Using rev-vdW-DF2 in VASP, I searched for the pressure at which InB5N6 (P-62m) has a band gap of 1.616 eV, within 0.030 eV. Runs were only possible at 0, 2, 4 and 6 GPa, so the answer is limited to those points.

A first run at 0 GPa yields 2.236 eV. With the first run at the end of the range already too high, the search could only move one way. Running 4 GPa gave 1.789 eV. A straight line through the last two runs reaches the target at about 5.5 GPa. The nearest available setting is 6 GPa, which gives 1.628 eV. Close enough: the result is within tolerance, and three runs were needed in total.